Finding the biaxial strain in the (0001) plane at which AlInAsP (P3m1) reaches a target in-plane stress

At what biaxial strain in the (0001) plane is the in-plane stress of AlInAsP (P3m1) 1.2 GPa, to within 0.1 GPa? We find out with SevenNet-0+D3(BJ) calculations in SevenNet. Runs are possible only at -1, -0.5, +0.5 and +1 %.

Starting at +0.5 %, the calculation returns 0.6 GPa. Because more stretching needs more tensile stress, a value that is too low calls for a step toward +1 %. That run yields 1.2 GPa. This meets the target of 1.2 GPa within the tolerance, and the search stops.